### Picking a crystal by effective electron mass among crystals of space group Pm

We search 10 crystals of space group Pm for an effective electron mass of 0.193 mₑ, within 0.010 mₑ, using PBE calculations in VASP 6.6.1, one candidate after another. Known from earlier calculations, the band gap of each candidate is given in the following table.

| candidate | band gap (eV) |
|---|---|
| Y4AlGa3N8 | 1.000 |
| Ga2In4AsP5 | 0.324 |
| LuYSc2O6 | 3.078 |
| Na2SbH2I | 0.459 |
| SiGe2Sn3N8 | 0.828 |
| Zn4TeSeS2 | 0.852 |
| Al12Sb2As9P | 1.202 |
| Cd2SeSO8 | 2.244 |
| Ca2ZnCdO4 | 1.511 |
| Al3InAs2P2 | 1.087 |

For crystals of space group Pm, the band gap and the effective electron mass mostly rise together in earlier results, with a larger band gap going with a larger effective electron mass. The choice below follows this. As a first candidate, Al3InAs2P2 gives 0.338 mₑ. That is too high, so the next candidate should have a smaller band gap: SiGe2Sn3N8, with 0.828 eV. It gives 0.192 mₑ. This crystal matches the target of 0.193 mₑ within the tolerance, so it is the one we were looking for.